## Search over strain along [100] under uniaxial stress for the target uniaxial stress of W3MoO12 (I4mm)

The goal is the strain along [100] under uniaxial stress that brings the uniaxial stress of W3MoO12 (I4mm) to −5.30 GPa, with a tolerance of 1.00 GPa. The runs use r2SCAN in VASP. The available runs cover -2.4, -1.2, +1.2 and +2.4 % and no other settings.

Starting at +2.4 %, the calculation gives 11.26 GPa. Because more stretching needs more tensile stress, a result that is too high points to −1.2 % as the next setting. That run gives −5.95 GPa. This lies within the tolerance of the target, so the search ends here. To reach exactly −5.30 GPa, interpolation between the runs suggests a setting of about −1.06 %.